### Searching among sheets that contain tellurium for a chosen electron affinity

Which of 9 sheets that contain tellurium has an electron affinity of 3.93 eV, within 0.04 eV? The electron affinity is calculated with rVV10 in the unnamed code, one candidate at a time. The following table gives the band gap for every candidate, taken from earlier calculations.

```
candidate                  form  band gap (eV)
MoTeSe             single layer           1.22
PdPtTe4O10             2 layers           0.47
Sn3TeSe8           single layer           0.37
SnTe                   3 layers           0.55
As2Te2S     parallel, Te over S           0.68
WMoTe4             single layer           1.02
ScInTe3                2 layers           0.40
ThTe2I2                3 layers           0.74
Mo5Te2Se8          single layer           1.31
```

Previous results for sheets that contain tellurium reveal that the band gap and the electron affinity tend to move in opposite directions, those with a larger band gap mostly having a smaller electron affinity. This helps to narrow the search. The search starts with As2Te2S, which gives 4.40 eV. Too high, then. Moving to a larger band gap leads to ThTe2I2 (0.74 eV), for which the calculation returns 4.74 eV. Contrary to expectation, ThTe2I2 lies further from the target. The band gap alone does not decide the outcome, and the search goes on. With the value above the target, MoTeSe is chosen for its larger band gap of 1.22 eV. Its result is 3.93 eV. This crystal is therefore the one sought, and the search ends here.